For C (diamond), we look for the shear strain between [001] and [110] that gives a band gap of 4.34 eV within 0.01 eV. The band gap is calculated with r2SCAN+D3(BJ)-ATM, using the unnamed plane-wave code. For this question, the set of allowed settings is fixed: 0, +1.12, +2.25 and +3.38 %.

Run 1 is at +3.38 % and gives 4.26 eV. The result of the first run, made at the edge of the range of settings, was below the target. This leaves settings on one side only. Of these, +2.25 % is run next, with the result 4.31 eV. The linear estimate from the last two runs is about +1.6 %. At +1.12 %, the nearest available setting, the result is 4.34 eV. This result is within the tolerance, and the search ends after three runs.